### Choosing one of the crystals of space group P6_3/mcm by its lattice parameter a

I tried to identify which of 8 crystals of space group P6_3/mcm has a lattice parameter a matching 7.8851 Å within 0.0800 Å. For this I ran SevenNet-l3i5 calculations in SevenNet, one candidate at a time.

The candidates and their known mean atomic mass are given in the following table.

```json
[
  {"candidate": "Nb5P6", "mean atomic mass (u)": 59},
  {"candidate": "La5Sn3", "mean atomic mass (u)": 131},
  {"candidate": "Ti5Si3", "mean atomic mass (u)": 40},
  {"candidate": "Ta5Si3", "mean atomic mass (u)": 124},
  {"candidate": "Zr5SiSn3", "mean atomic mass (u)": 93},
  {"candidate": "La5Sb3", "mean atomic mass (u)": 132},
  {"candidate": "Zr5AgSb3", "mean atomic mass (u)": 103},
  {"candidate": "Zr5Si3", "mean atomic mass (u)": 68}
]
```

My choice was guided by a trend in earlier results for crystals of space group P6_3/mcm: those with a higher mean atomic mass mostly also have a larger lattice parameter a.

I began the search with Zr5SiSn3 and obtained 8.6963 Å. To bring the result down, I went to Zr5Si3, which has a lower mean atomic mass (68 u). Its result was 8.0260 Å. I drew a straight line through my last two results, which reaches the target at a mean atomic mass of roughly 63 u. I therefore chose Nb5P6, whose mean atomic mass is 59 u, and got 6.0915 Å. In the end, the search gave no crystal in the range I needed. My results and the search rule placed the wanted mean atomic mass between 59 u and 68 u, and none of the candidates still open to me has a value there. The nearest result I obtained belongs to Zr5Si3, with 8.0260 Å.